We search 10 crystals of four elements for one with a band gap of 1.58 eV. A deviation of up to 0.06 eV is accepted. Each candidate is calculated in turn with HSE06@PBE in GPAW. The geometries come from an earlier relaxation with PBE+D3(BJ), a separate method. Before the search, the mean atomic mass is known for all candidates. Here are the values.

```
candidate    structure  mean atomic mass (u)
Hf3TeSe2S3        P31m                   102
ZrHf2Se4S2          Cm                    92
Mo3Te2Se3S          Cm                    90
ZrSnN2Cl2         C2/m                    51
ZrHf2SeS5           Cm                    76
InSbPN            P3m1                    70
InBAsN           P-6m2                    54
Zr2BrN2Cl         Pmm2                    54
AlGa2In3Se6         Cm                    82
Hf4PtSe2S8          Cm                    88
```

Among crystals of four elements, a higher mean atomic mass mostly goes with a smaller band gap. Earlier results show this. We use it to choose the next candidate.

First, ZrSnN2Cl2 is calculated. Its band gap is 2.52 eV. This result is too high. A crystal with a higher mean atomic mass is tried next. That is ZrHf2SeS5, with a mean atomic mass of 76 u. It gives 1.57 eV. This is within the tolerance of the target. This crystal is the one we were looking for.